**Finding the strain along [110] under uniaxial stress that gives Ba4Ti5PbO15 (P4/mmm) the wanted mean nearest-neighbour distance**

The question was at which strain along [110] under uniaxial stress the mean nearest-neighbour distance of Ba4Ti5PbO15 (P4/mmm) comes to 2.1444 Å, within 0.0008 Å. I answered it by calculations with r2SCAN in VASP. As it stands, we can compute results at -1.5, -1, -0.5 and 0 % and at no other settings.

The calculation at 0 %, the first of the series, gave 2.1532 Å. It is known that stretching a crystal usually moves its atoms apart. As the value was too high, the next run used -1 %, and the result was 2.1460 Å.

That moved in the right direction but fell short, so the next run was further on, at -1.5 %, giving 2.1422 Å. The target of 2.1444 Å falls between the results for the neighbouring settings -1.5 % and -1 %. Since neither result is within the tolerance, no setting qualifies. The best available is -1 %, with 2.1460 Å, and a linear estimate between the two results gives about -1.21 %.